Using LDA in CP2K, we calculate the band gap of 8 crystals of space group I-4 that contain nitrogen one by one until a value of 3.82 eV, within 0.20 eV, is found.

For each candidate, the mean nearest-neighbour distance from earlier calculations is given below.

| candidate | mean nearest-neighbour distance (Å) |
|---|---|
| GaNO4 | 1.449 |
| Si2GeSnN4 | 1.912 |
| AlNO4 | 1.430 |
| Si5GeN8 | 1.737 |
| MgGePb2N4 | 2.001 |
| ScAl2InN4 | 1.941 |
| BNO4 | 1.385 |
| Ga4Sb2PN | 2.191 |

For crystals of space group I-4 that contain nitrogen, earlier results indicate that the band gap is mostly smaller where the mean nearest-neighbour distance is larger. This trend guides the search.

1. The first candidate is GaNO4, with a calculated band gap of 4.25 eV.
2. To lower the result, we select Si2GeSnN4, with a larger mean nearest-neighbour distance of 1.912 Å. Its value is 0.00 eV.
3. Being below the target, the result calls for a smaller mean nearest-neighbour distance. The next candidate, Si5GeN8 at 1.737 Å, gives 3.75 eV.

The search is thus complete after three runs, with this crystal as the result.